Take Al3B4N7 (R3m). We change its strain along [11-20] under uniaxial stress until the transverse strain is 0.129 %, within 0.020 %. The calculations are r2SCAN, done in VASP 6.6.1. There are runs at -1, -0.5, +0.5 and +1 %. Those are the only settings we can use.

At -1 %, the first run gives 0.234 %.

Right now we are too high. From physics, a crystal that is stretched in one direction usually shrinks across it. So the next run should use -0.5 %. That run gives 0.116 %. That is close enough to the target. The search took two runs.